**Tuning the minimum direct gap of Y2SO2 (P-3m1) by biaxial strain in the (11-20) plane**

For Y2SO2 (P-3m1), we look for the biaxial strain in the (11-20) plane that gives a minimum direct gap of 3.162 eV within 0.010 eV. The minimum direct gap is calculated with PBE, using Quantum ESPRESSO. The available settings are -1, 0, +1 and +2 %. Values between them cannot be run.

The first run, at 0 %, gives 3.363 eV.

Too high. A single run does not say which way to change the setting, so the next run is at +2 %. It gives 3.155 eV.

This result is within the tolerance, and the search ends after two runs.

Interpolated between the runs, the setting that gives exactly 3.162 eV is about +1.93 %.